For K2Te (antifluorite), we need the biaxial strain in the (001) plane at which its band gap comes to 3.565 eV within 0.006 eV. We find it with G0W0@PBEsol runs in VASP. Prior to these calculations, each structure was relaxed using PBEsol. We can run at -2, -1, 0, +1 and +2 % only.

A first run at +1 % returns 3.617 eV. The value is above the target. With only one point, the direction is unclear, so we try +2 % and get 3.567 eV. That is close enough to the target of 3.565 eV, and the search stops here.